We determine the biaxial strain in the (001) plane for which the mean nearest-neighbour distance of TiSnPb2O6 (Amm2) equals 2.048 Å within 0.001 Å, and we do so by running PBEsol calculations in VASP. The calculations are possible at -1, -0.5, 0, +0.5 and +1 % and at no other setting.

At −0.5 %, our first run yields 2.041 Å. The current value is too low, and stretching a crystal usually moves its atoms apart. The next setting is therefore 0 %. It returns 2.045 Å. Drawing a straight line through the last two results, we place the target at about +0.38 %. At +0.5 %, the nearest setting we can use, the result is 2.048 Å. This meets the target of 2.048 Å within the tolerance, and the search finishes after three runs.